Among 12 crystals that contain tin, one with a bulk modulus of 28.7 GPa, within 6.0 GPa, was sought by calculating candidates in sequence with MACE and MACE-MPA-0+D3(BJ). The formation energy of each candidate is known from earlier calculations and is listed in the following table.

```
candidate             structure  formation energy (eV/atom)
Ba3SnO5                  I4/mcm                     -2.5342
GeSnSe4                    C2/m                     -0.2967
ZrHfSn2O8                  Cmm2                     -2.7468
Ca2TiSnO6                 Fm-3m                     -2.8355
Ba4HfSnPb2O12            I4/mmm                     -2.4835
BaSnO3         cubic perovskite                     -2.4619
ZnSnSbP              I2_12_12_1                     -0.0349
SiGeSn2O8                   P-1                     -2.1057
CaSn3Se4                  Pm-3m                     -0.9036
ZrHf2SnS8                  P2/m                     -1.3712
Sn6Se11S                     Cm                     -0.4243
CsRbSnBr6                 F-43m                     -1.5611
```

In earlier results for crystals that contain tin, those with a higher formation energy mostly had a lower bulk modulus. I relied on this when choosing the next candidate.

I began with Ca2TiSnO6, which gave 174.6 GPa.

As the result was above the target, the next candidate needed a higher formation energy. CaSn3Se4, with -0.9036 eV/atom, gave 54.0 GPa.

A straight line through the last two results put the target at a formation energy of about -0.4983 eV/atom. Of the remaining candidates, Sn6Se11S came nearest (-0.4243 eV/atom) and gave 28.6 GPa.

Its value matches the target of 28.7 GPa within the tolerance, so this is the crystal I was looking for.